## Setting the lattice thermal conductivity at 300 K of BPO4 (I-4) through the choice of pressure

Using UPET with PET-OMat-S, we change the pressure for BPO4 (I-4) until its lattice thermal conductivity at 300 K lies within 0.6 W/(m K) of 52.9 W/(m K). Calculations are limited to the settings 0, 1.5, 3 and 4.5 GPa.

A first calculation at 0 GPa yields 47.6 W/(m K).

Since the first run, at an extreme setting, came out too low, the search can only move in one direction. 1.5 GPa is next and yields 52.6 W/(m K). The result is close enough to 52.9 W/(m K), and the search ends here.